The aim is to find the biaxial strain in the (110) plane at which InAg3 (Cu3Au type) has a Fermi velocity of 12.328 ×10⁵ m/s, to within 0.010 ×10⁵ m/s. The runs use PBEsol in VASP 6.6.1. Keep in mind that runs are restricted to 0, +0.5, +1 and +1.5 %.

The search begins at 0 %, with a result of 12.469 ×10⁵ m/s. We started at the end of the range, and the result came out too high. That leaves settings on one side only. Next is +1 %, which gives 12.328 ×10⁵ m/s. That matches 12.328 ×10⁵ m/s within the tolerance, so no more runs are needed.